Which of 14 crystals that contain tin has a band gap of 4.571 eV, within 0.200 eV? Candidates are calculated one by one with r2SCANh in VASP. These calculations start from structures relaxed with PBE.

Available beforehand: mean atomic mass for every candidate.

| candidate | mean atomic mass (u) |
|---|---|
| SrNbCrSnO6 (F-43m) | 44.72 |
| Si6SnPb (P-42m) | 61.80 |
| TiSnPb2O6 (P4mm) | 67.70 |
| Si7Sn (I-42m) | 39.41 |
| SnSiO4 (P6_3) | 35.13 |
| Si2SnO6 (C2) | 30.10 |
| Si2Ge2Sn (R3m) | 64.03 |
| SnO2 (P4_2/mnm) | 50.24 |
| TiSnPb2O6 (P4/mmm) | 67.70 |
| Ca2HfSnO6 (Amm2) | 47.34 |
| SnSiO4 (Cmmm) | 35.13 |
| ZnSnAs2 (I-42d) | 83.48 |
| CeCuSnH (P-3m1) | 80.85 |
| Sr2TiSnO6 (Fm-3m) | 43.78 |

For crystals that contain tin, a higher mean atomic mass has mostly gone with a smaller band gap in earlier results. That trend steers the selection.

Si7Sn is run first and gives 1.144 eV. The result is below target, so Si2SnO6, with a lower mean atomic mass of 30.10 u, is next. It gives 4.808 eV. The result is above target, so SnSiO4 (P6_3), with a higher mean atomic mass of 35.13 u, is next. It gives 4.447 eV. This crystal is the one the search was looking for.